Searching crystals of space group R32 for one with the wanted shear modulus

To find a crystal with a shear modulus of 103.2 GPa (within 7.0 GPa) among 11 crystals of space group R32, I ran HSE06 calculations in the unnamed plane-wave code, one candidate after another. From earlier calculations, the mean nearest-neighbour distance of each candidate is as follows:

| candidate | mean nearest-neighbour distance (Å) |
|---|---|
| Al5Mo | 2.71 |
| TaW2N3 | 2.19 |
| Al2W3Mo3 | 2.54 |
| TaNb2N3 | 2.21 |
| Al2Ru3Mo3 | 2.48 |
| TaV2N3 | 2.09 |
| VMo2N3 | 2.11 |
| TaMo2N3 | 2.18 |
| Pd3Se2 | 2.53 |
| Ta2VN3 | 2.16 |
| VW2N3 | 2.12 |

For crystals of space group R32, previous results suggest that where the mean nearest-neighbour distance is larger, the shear modulus is mostly lower. I let that guide the search.

Ta2VN3 was calculated first and gave a shear modulus of 268.0 GPa.

Being above the target, this pointed towards a larger mean nearest-neighbour distance, so I took Pd3Se2 next, with a mean nearest-neighbour distance of 2.53 Å, and got 34.5 GPa.

A straight line through the last two results puts the target at a mean nearest-neighbour distance of about 2.42 Å. Of those left, Al2Ru3Mo3 comes nearest with 2.48 Å, and it gave 100.7 GPa.

So this is the crystal in question, and the search ended after three runs.